Calculations with PBEsol in GPAW are used to search 13 crystals that contain bismuth for one whose formation energy comes to -1.58 eV/atom, allowing a deviation of 0.10 eV/atom, with one candidate calculated at a time.

Already known for each candidate is the mean atomic mass, which the following table lists.

| candidate | structure | mean atomic mass (u) |
|---|---|---|
| GeBi2S4 | I-4m2 | 88.4 |
| BiF3 | P6_3/mmc | 66.5 |
| BiVO4 | Cmmm | 54.0 |
| NaBiS2 | P-6m2 | 74.0 |
| Ga2BiSb | P-4m2 | 117.5 |
| NbBiTe4 | Pmn2_1 | 135.4 |
| TiAl2BiO6 | R3 | 40.7 |
| Y2BiSb | R-3m | 127.1 |
| Na2VBiO6 | R3 | 40.2 |
| AgAu2Bi | F-43m | 177.7 |
| MgMnBi | half-Heusler | 96.1 |
| CuSnBi2 | Pm | 150.1 |
| TiBiO3 | R3m | 61.0 |

Previous results for crystals that contain bismuth suggest a common trend: where the mean atomic mass is higher, the formation energy is mostly higher as well, and the search draws on this. For the first candidate, MgMnBi, the result is 0.22 eV/atom. The result lies above the target, so the next candidate should have a lower mean atomic mass. This is Na2VBiO6, whose mean atomic mass is 40.2 u, and it yields -1.62 eV/atom. This crystal is therefore the one that was sought, and the search ends here.